Which of 11 crystals of two elements had a band gap of 1.995 eV, within 0.200 eV? To find out, we calculated the band gap of one candidate at a time, using PBEsol+D3 in PySCF. As a first step, done beforehand, the crystal structures had been relaxed with r2SCAN.

We already had the mean atomic mass of all candidates, as shown in the table below.

| candidate | mean atomic mass (u) |
|---|---|
| GaS (Pnnm) | 50.9 |
| AlP (P4_2/mnm) | 29.0 |
| LiF (rock salt) | 13.0 |
| HgSe (zinc blende) | 139.8 |
| Li3Sb (Fm-3m) | 35.6 |
| SnS2 (Fd-3m) | 60.9 |
| BaS (rock salt) | 84.7 |
| AlSb (P4_2/mnm) | 74.4 |
| LiCl (rock salt) | 21.2 |
| BaSe (rock salt) | 108.2 |
| AlN (P4_2/mnm) | 20.5 |

We used a trend seen in earlier results for crystals of two elements: those with a higher mean atomic mass mostly had a smaller band gap. This guided which candidate we picked.

1. The search started with HgSe. The calculation gave 0.000 eV.
2. Since the value was too low, the next candidate needed a lower mean atomic mass. We took BaSe (108.2 u), which gave 1.961 eV.

The value lay within the tolerance, so this crystal was the one, and the search was complete after two runs.